Sought: the biaxial strain in the (001) plane that gives SiGe5N8 (I-4) a mean nearest-neighbour distance of 1.8097 Å ± 0.0008 Å. Method: r2SCAN. Program: the unnamed code. Calculations are available only at -1, 0, +1 and +2 %.

The search begins at 0 % with a result of 1.8035 Å. It is known that stretching a crystal usually moves its atoms apart. As the value so far is too low, the search continued with +1 %. The result was 1.8075 Å. A straight line through the last two runs reaches the target at about +1.5 %. The nearest available setting is +2 %, which gives 1.8117 Å. The target 1.8097 Å lies between the results for +1 % and +2 %, which are adjacent settings. Neither is within the tolerance. Of the two, +2 % is closer (1.8117 Å). A straight line between them gives about +1.5 % for the target.